## Screen of crystals of two elements by minimum direct gap

The target is a minimum direct gap of 3.6 eV, with a tolerance of 0.2 eV, among 12 crystals of two elements. Each candidate is calculated in turn with TASK in VASP 6.6.1. The geometries come from an earlier relaxation with r2SCAN+rVV10. Below, each candidate is shown with its mean atomic mass, which is available in advance.

\begin{tabular}{lr}
\hline
candidate & mean atomic mass (u) \\
\hline
ZnS (rock salt) & 49 \\
PbSe (P4/nmm) & 143 \\
GeH4 (P2\_12\_12\_1) & 15 \\
PbS (P4/nmm) & 120 \\
BN (Fmm2) & 12 \\
Sc2Se3 (Pnma) & 65 \\
As2Se3 (Pnma) & 77 \\
PbS (rock salt) & 120 \\
Sb2Se3 (Pnma) & 96 \\
MoTe2 (P6\_3/mmc) & 117 \\
Ga2Se3 (Pnma) & 75 \\
PbO (P4/nmm) & 112 \\
\hline
\end{tabular}

The choice of candidates follows a pattern seen in earlier results for crystals of two elements: a higher mean atomic mass mostly comes with a smaller minimum direct gap.

A first calculation for Ga2Se3 yields a minimum direct gap of 2.2 eV.

The result falls short of the target. Moving to a lower mean atomic mass, the next candidate is ZnS (49 u), which gives 3.6 eV.

This crystal is the one that was looked for, found after two runs.